We vary the pressure for Ni (fcc). The goal is a mean nearest-neighbour distance of 2.424 Å, within 0.002 Å. The calculations use PBEsol in SIESTA 5.4.2. The calculations can be done only at 0, 3, 6 and 12 GPa.

We start at 0 GPa. The result is 2.453 Å. The last result was too high. The next step follows from the fact that pressure usually brings the atoms closer together. We therefore try 6 GPa. The run gives 2.425 Å. The tolerance is met. The search took two runs in total.